My aim in this section is to find the biaxial strain in the (001) plane at which SiGeO4 (Cmmm) attains a density of 5.09 g/cm³, to within 0.01 g/cm³. The calculations were done with PET-OMat-S+D3(BJ), using UPET. The available data are limited to the settings -1, 0, +1 and +2 %.

At 0 %, the starting point, the result is 5.23 g/cm³.

The search has so far produced a value that is too high. As stretching a crystal usually lowers its density, the setting to try next is +1 %. Its result is 5.16 g/cm³.

From the last two runs, a linear estimate puts the target at roughly +2.0 %. At +2 %, the nearest available setting, the result is 5.08 g/cm³.

This lies within the tolerance of the target, so I end the search here, after three runs.